To find which of 12 crystals that contain vanadium came to a density of states near the Fermi level of 0.56 states/eV per atom, within 0.04 states/eV per atom, candidates were calculated singly in SIESTA 5.4.2 with PBEsol. The calculations used structures previously relaxed with PBE. For all candidates, the mean atomic mass was known beforehand:

```
candidate  structure  mean atomic mass (u)
ScZr2V          Pmm2                  69.6
ScV4N5        P4/mmm                  31.9
VFeCoSi        F-43m                  48.5
VNiPd           Imm2                  72.0
VSi2          P6_422                  35.7
V6AlSb          Pm-3                  56.8
V6AlP           Pm-3                  45.5
La2TiVO6      P4/mmm                  47.3
BaV2PbSe6      P-6m2                  92.0
Li2ScVO4        P2/m                  21.7
V2O5          I4/mmm                  26.0
Li2VInO4        P2/m                  30.5
```

Earlier results for crystals that contain vanadium showed that those with a higher mean atomic mass mostly had a higher density of states near the Fermi level, and this guided the choice of candidates. The search began with V6AlP, which gave 1.36 states/eV per atom. Since the value exceeded the target, the next candidate was Li2ScVO4, with a lower mean atomic mass of 21.7 u. Its result was 0.39 states/eV per atom. A linear estimate from the last two results placed the target near a mean atomic mass of 25.9 u. The closest candidate left was V2O5, with 26.0 u, which gave 0.31 states/eV per atom. Against expectation, V2O5 moved the result away from the target, showing that the mean atomic mass did not settle the matter. To raise the value, VSi2 was calculated next, its mean atomic mass being 35.7 u and thus higher. The result was 0.58 states/eV per atom. With this result the crystal sought was found, and no further candidates were calculated.